Locating a desired density of states near the Fermi level among crystals of space group P2/m that contain molybdenum

We screened 9 crystals of space group P2/m that contain molybdenum for a density of states near the Fermi level of 0.696 states/eV per atom, within 0.020 states/eV per atom, by calculating one candidate at a time with PBEsol in SIESTA.

Prior calculations supplied the volume per atom for the candidates, which is tabulated as follows.

<table>
<tr><th>candidate</th><th>volume per atom (Å³)</th></tr>
<tr><td>NbMo3</td><td>15.879</td></tr>
<tr><td>HfNbMo2N4</td><td>10.489</td></tr>
<tr><td>Ta3Mo</td><td>16.996</td></tr>
<tr><td>NbMo</td><td>16.412</td></tr>
<tr><td>VMoTe4</td><td>24.351</td></tr>
<tr><td>AlWMo2</td><td>15.321</td></tr>
<tr><td>Nb2Mo2CN3</td><td>10.245</td></tr>
<tr><td>HfCrMo2</td><td>15.506</td></tr>
<tr><td>ZrHfMo2N4</td><td>10.832</td></tr>
</table>

Among crystals of space group P2/m that contain molybdenum, a larger volume per atom had mostly gone with a higher density of states near the Fermi level in earlier results, and this was used to select the next candidate.

1. The search started with HfCrMo2 and obtained 0.852 states/eV per atom.
2. The result exceeded the target, so a candidate with a smaller volume per atom was calculated next. For ZrHfMo2N4, with 10.832 Å³, the result was 0.302 states/eV per atom.
3. Drawing a straight line through the last two results gave an estimated volume per atom of about 14.180 Å³. The closest remaining candidate was AlWMo2, with 15.321 Å³, which gave 0.698 states/eV per atom.

This crystal was accordingly the one sought, and no further candidates were examined after three runs.